### Tuning the band gap of ZrHfO4 (P-4m2) by biaxial strain in the (001) plane

The question is at which biaxial strain in the (001) plane the band gap of ZrHfO4 (P-4m2) comes to 3.867 eV to within 0.020 eV. It is answered by calculations with LDA in VASP 6.6.1. Calculations can be carried out at the following settings only: -1.5, -0.75, 0, +0.75 and +1.5 %.

First setting: -1.5 %. Result: 4.217 eV. The first run used an end setting of the range and its result was too high, so only settings on one side remain. The next is -0.75 %, which gives 4.183 eV. Right direction, insufficient step. Next run at +0.75 %: 4.024 eV. On a linear estimate the target lies at about +2.23 %. Of the settings available, +1.5 % is nearest. It gives 3.862 eV. The value is within the tolerance, which ends the search after four runs.